Control of strain normal to the plane in Ge2TeSe (Cm) by biaxial strain in the (010) plane

At which biaxial strain in the (010) plane does the strain normal to the plane of Ge2TeSe (Cm) reach 0.4 %, within 0.1 %? This is answered by calculations with r2SCAN in GPAW 26.7.0. The admissible settings are -2, -1, +1 and +2 %, and no values between them are computed.

Starting at -2 %, the calculation gives 0.9 %. Result so far: too high. Physical basis for the next step: a crystal that is stretched in a plane usually gets thinner across it. Next setting: -1 %, giving 0.4 %. The run at -1 % gives 0.4 %, close enough to 0.4 %. The search ends here after two runs.